Sought: a crystal among 16 crystals that contain silicon whose minimum direct gap is 4.24 eV, within 0.20 eV. The minimum direct gap is obtained with PBE in CP2K, for one candidate at a time. Prior to these calculations, all structures were relaxed with LDA. The mean atomic mass of each candidate is already known and is listed below.

| candidate | mean atomic mass (u) |
|---|---|
| ZrHfSiGeO8 (I-4m2) | 42 |
| SiO2 (rutile) | 20 |
| SiGe5N8 (I-4) | 36 |
| ZrHf2Si2SnO12 (C2) | 45 |
| Zn2SiO4 (I-42m) | 32 |
| Si2GeO6 (C222) | 25 |
| Li8SiO6 (P6_3cm) | 12 |
| Si5Sn (C2/m) | 43 |
| Si2SnO6 (C2) | 30 |
| HfSiO4 (I4_1md) | 45 |
| Si3GeO8 (C2) | 24 |
| YNbSiGeS8 (I-4m2) | 45 |
| ZrSiO4 (I4_1/amd) | 31 |
| Os4Si3Ge (R3) | 115 |
| Si3SnO8 (P3m1) | 28 |
| Si2SnO6 (C222) | 30 |

Among crystals that contain silicon, a higher mean atomic mass has mostly been found together with a smaller minimum direct gap in earlier results, and the selection was guided accordingly. First, Os4Si3Ge is calculated, giving a minimum direct gap of 0.57 eV. A crystal with a lower mean atomic mass is required, as the last value is too low. ZrHf2Si2SnO12, whose mean atomic mass is 45 u, yields 4.12 eV. The target 4.24 eV is thereby met, so this crystal was taken as the one looked for.